The target is a formation energy of -0.2410 eV/atom, with a tolerance of 0.0500 eV/atom, among 8 crystals with the spinel structure. Each candidate is calculated separately with LDA in Quantum ESPRESSO 7.5.

Earlier calculations already provide the mean nearest-neighbour distance of all candidates:

| candidate | mean nearest-neighbour distance (Å) |
|---|---|
| MnCo2O4 | 1.8956 |
| MgRh2O4 | 1.9991 |
| V2AlO4 | 1.8155 |
| TiFe2O4 | 1.8946 |
| Mg2TiO4 | 1.8913 |
| V2InO4 | 2.0276 |
| V2GaO4 | 1.8627 |
| CuRh2Te4 | 2.5560 |

For crystals with the spinel structure, earlier results link a larger mean nearest-neighbour distance to a higher formation energy in most cases. This is used to pick the next candidate.

The first candidate is MgRh2O4, with a formation energy of -1.5639 eV/atom.

Too low. The next candidate is CuRh2Te4, whose mean nearest-neighbour distance is larger at 2.5560 Å, and it gives -0.2736 eV/atom.

With -0.2736 eV/atom, CuRh2Te4 meets the target, reached in two runs.